Searching films with (110) faces for a target ionisation energy

Which of 15 films with (110) faces has an ionisation energy of 5.070 eV, within 0.200 eV? We calculate the ionisation energy candidate by candidate with HSEsol in VASP 6.6.1. Before these calculations, we relax the crystal structures with PBE.

Before the search starts, we list the band gap of each candidate from earlier calculations.

```
candidate        crystal structure                     film  band gap (eV)
NaAgO(110)            half-Heusler                    8.1 Å           1.05
CsH(110)                 CsCl type                   10.9 Å           2.71
InN(110)               zinc blende                    3.6 Å           1.96
CdSe(110)              zinc blende                   11.0 Å           2.00
Ge6Sb2N4O3(110)                  –   9 Å, Sb at the surface           0.88
InSb(110)              zinc blende                   18.8 Å           0.73
InCuSe2(110)                 I-42d                    8.3 Å           1.43
GaCuSe2(110)                 I-42d                    8.0 Å           1.96
SnO2(110)                        –   7 Å, Sn at the surface           2.90
CsRbI2(110)                      –  11 Å, Rb at the surface           4.27
SiO2(110)                   C222_1                    4.4 Å           7.28
Ge6P2N4O3(110)                   –    9 Å, P at the surface           1.21
LiGaTe2(110)                 I-42d                    9.1 Å           2.55
MgO(110)                 rock salt                    4.5 Å           2.59
SiGe(110)              zinc blende          9.9 Å, H-capped           1.68
```

Earlier results indicate that, among films with (110) faces, the ionisation energy is mostly higher when the band gap is larger. We let this guide the search. We start with SiO2(110). The calculation gives 9.721 eV. The result lies above the target. We move to a smaller band gap and choose CdSe(110) (2.00 eV), which yields 6.330 eV. Since the result is too high, we go to a smaller band gap: InSb(110), at 0.73 eV, gives 4.944 eV. With its value inside the tolerance around the target of 5.070 eV, this crystal completes the search after three runs.